## Screening single layers for a target ionisation energy

Aim: among 12 single layers, find one with an ionisation energy of 6.35 eV, within 0.05 eV. Candidates are calculated one by one with PBE0@PBE in GPAW 26.7.0. The structures were relaxed beforehand with PBE, a different method. Each candidate's band gap, taken from earlier calculations:

```
candidate    band gap (eV)
GaInSe2                3.0
BiSb5S9                1.7
GaSe                   3.3
WSe2                   2.7
As2S3                  2.4
BiSbTe2Se              1.7
Sb2Te3                 1.8
BiSb3Te2Se4            1.9
Bi4Te2Se3S             1.9
As2Te3                 1.5
As2Se3                 1.8
GaInTe2                2.7
```

Among single layers, those whose band gap is larger have mostly shown a higher ionisation energy in earlier results. The search uses this as a guide.

First up is BiSb3Te2Se4, at 6.25 eV. To go up, the next choice is As2S3, whose band gap of 2.4 eV is larger. It gives 6.39 eV. This crystal fits the target, so the search stops here.